**Control of the lattice parameter a of GaInS2 (P-6m2) by the pressure**

Calculations with PBEsol+D3 in GPAW 26.7.0 locate the pressure at which the lattice parameter a of GaInS2 (P-6m2) comes to 3.655 Å, accepting a deviation of 0.002 Å. We compute this quantity only at 0, 0.5, 1, 1.5 and 2 GPa.

We start at 0.5 GPa and obtain 3.686 Å. So far the value is too high. The known trend that pressure usually shortens the lattice parameters points toward 1.5 GPa, and the run there produces 3.665 Å.

A straight line through the last two runs reaches the target at about 1.98 GPa. The nearest available setting, 2 GPa, gives 3.655 Å. With this value inside the tolerance around the target of 3.655 Å, the search concludes.